# What pressure gives Y2MgO4 (I4/mmm) the wanted lattice parameter c

I search for the pressure that gives Y2MgO4 (I4/mmm) a lattice parameter c of 11.68 Å (tolerance 0.01 Å), calculating with PET-OMat-S in UPET 0.3.1. The settings available to me are 0, 2, 4 and 8 GPa, and no others.

The first setting I try is 0 GPa. Result: 11.81 Å. The value so far is too high. Since pressure usually shortens the lattice parameters, I moved to 2 GPa, which gives 11.78 Å. A straight line through the last two runs reaches the target at about 8.7 GPa. The nearest available setting is 8 GPa, which gives 11.68 Å. This is close enough to 11.68 Å, and the search ends.